**The effective electron mass of crystals of space group P-3m1: locating a chosen value**

Here 10 crystals of space group P-3m1 are searched for an effective electron mass of 0.243 mₑ, within 0.010 mₑ, with one candidate at a time calculated by PBE+D3(BJ) in CP2K 2026.2. For each candidate, earlier calculations give the minimum direct gap shown in the table.

```
candidate  minimum direct gap (eV)
RbAgI2                         2.2
La2O3                          4.0
CdH2O2                         2.0
As2O3                          1.7
AlGaCu2O4                      2.0
Sb2O3                          0.7
Bi2O3                          1.5
Cs5RbBr6                       4.4
BaAg2S2                        0.8
CaH2O2                         4.2
```

Since earlier results for crystals of space group P-3m1 show a larger minimum direct gap mostly going with a larger effective electron mass, the candidates are chosen accordingly. To begin with, Sb2O3 is calculated and yields 0.220 mₑ. Since the result is too low, the next candidate has a larger minimum direct gap. This is BaAg2S2, at 0.8 eV, and it gives 0.154 mₑ. For BaAg2S2, the result moved away from the target, against the rule of thumb, so the minimum direct gap is evidently not all that counts. The search goes on. With the result below the target, Bi2O3 is chosen for its larger minimum direct gap of 1.5 eV. It gives 0.247 mₑ. The crystal thus meets the target within the tolerance, and the search ended.